### Picking one of the crystals that contain aluminium by its effective electron mass

Task: among 11 crystals that contain aluminium, locate one whose effective electron mass lies within 0.02 mₑ of 0.12 mₑ. Each candidate gets its own r2SCAN+D3(BJ) calculation in the unnamed plane-wave code. The band gaps of the candidates come from earlier calculations and are listed below.

| candidate | band gap (eV) |
|---|---|
| Al2TeSe (R3m) | 1.3 |
| InAlN2 (P3m1) | 1.4 |
| Al3Ga5Se8 (P3m1) | 1.4 |
| ZnAl3GaCdO8 (R3m) | 3.6 |
| AlGa2Tl3TeSe5 (Cm) | 0.7 |
| Al2Se5 (C2/m) | 1.6 |
| LaAl2BiO6 (P4/nbm) | 3.5 |
| AlGa2In3N6 (Cm) | 1.1 |
| Mg2AlAgS4 (I-42m) | 3.0 |
| YScAlN3 (P3m1) | 0.7 |
| LaScAl2O6 (P-3m1) | 4.0 |

Among crystals that contain aluminium, a larger band gap mostly goes with a larger effective electron mass, according to earlier results. The search uses this to pick candidates.

Al2Se5 goes first, with an effective electron mass of 0.29 mₑ. The result lies above the target. Next is InAlN2, whose band gap is smaller (1.4 eV), and it yields 0.18 mₑ. Linear estimate: a band gap of about 1.3 eV. Nearest remaining candidate: Al2TeSe (1.3 eV). Result: 0.39 mₑ. This does not fit the rule of thumb: Al2TeSe lands further from the target. Other things besides the band gap matter, so we keep searching. Since the value is too high, we try AlGa2Tl3TeSe5, which has a smaller band gap (0.7 eV). Result: 0.11 mₑ. That matches 0.12 mₑ, and the search ends with this crystal after four runs.